At what share of Hf replaced by Zr does HfWN2 (P-6) reach a lattice parameter a of 5.258 Å, within 0.002 Å? I addressed this with a series of BEEF-vdW calculations in VASP. Calculations can be carried out only at the following settings: 0, 33.3, 66.7 and 100 %.

My first run used 100 % and gave a value of 5.294 Å. Starting from an extreme setting gave a value that was too high. With every remaining setting on one side, 66.7 % was tried next, and the result was 5.280 Å.

A straight line through the last two runs reaches the target at about 14 %. The nearest available setting is 0 %, which gave 5.258 Å. This meets the target: at 0 % the value is 5.258 Å, reached after three runs.